### Search over pressure for a target volume per atom in Nb3Sn (Pm-3n)

At which pressure does the volume per atom of Nb3Sn (Pm-3n) come to 18.01 Å³, to within 0.06 Å³? Calculations with PET-MAD-S 1.6 in UPET are used to answer this. Calculations are available only at the following settings: 0, 3, 6 and 9 GPa.

The search begins at 0 GPa, where the result is 18.78 Å³.

So far the result is too high. It is known that pressure lowers the volume per atom. The search therefore moves to 3 GPa, which yields 18.37 Å³.

A straight line through the last two runs reaches the target at about 5.6 GPa. The nearest available setting is 6 GPa, which gives 18.00 Å³.

This value meets the target of 18.01 Å³ within the tolerance, which concludes the search.

A complete list of the runs, arranged in the order in which they were made, is given in the table below.

```
pressure (GPa)	volume per atom (Å³)
0	18.78
3	18.37
6	18.00
```